Search among 10 crystals that contain aluminium for an elastic constant C11 of 119 GPa, within 5 GPa. Each elastic constant C11 is calculated separately, with PET-OMat-S in UPET 0.3.1.

The table lists the mean nearest-neighbour distance of each candidate. The values come from earlier calculations.

| candidate | structure | mean nearest-neighbour distance (Å) |
|---|---|---|
| AlCdSbS | R3m | 2.481 |
| Al2CuAsSe2 | I-4m2 | 2.444 |
| Al2In3P4N | R3m | 2.365 |
| Li2TiAl | Heusler | 2.684 |
| HfAlSiC | R3m | 2.316 |
| LiAlS2 | R3m | 2.242 |
| Y3Al2GaN6 | P3m1 | 2.025 |
| TiAl2GaSb4 | P-4m2 | 2.704 |
| Al4CuIr | P4/mmm | 2.556 |
| Y3Al2InN6 | P31m | 2.041 |

For crystals that contain aluminium, a larger mean nearest-neighbour distance mostly goes with a lower elastic constant C11. We use this to pick the next candidate.

AlCdSbS is calculated first. It gives 81 GPa. Too low. Next comes a crystal with a smaller mean nearest-neighbour distance, HfAlSiC (2.316 Å). Result: 257 GPa. Draw a straight line through the last two results. The target falls at a mean nearest-neighbour distance of roughly 2.445 Å. Next: Al2CuAsSe2, with 2.444 Å. It gives 117 GPa. The tolerance is met, so this is the crystal we wanted.